## Which pressure gives AlB3As4 (Imm2) the lattice parameter b I want

The question here is which pressure gives AlB3As4 (Imm2) a lattice parameter b of 23.937 Å, within 0.020 Å. I calculated it with LDA in CP2K. I have 0, 1.5, 3 and 4.5 GPa to choose from when setting up runs, and nothing in between.

I began with 0 GPa and got 24.375 Å. The result so far is too high. Since pressure usually shortens the lattice parameters, I moved to 1.5 GPa, which gives 24.213 Å. By a straight line through the two latest results the target lies at about 4.1 GPa. At 4.5 GPa, the closest available, I get 23.941 Å. The target of 23.937 Å is met within the tolerance, and the search stops.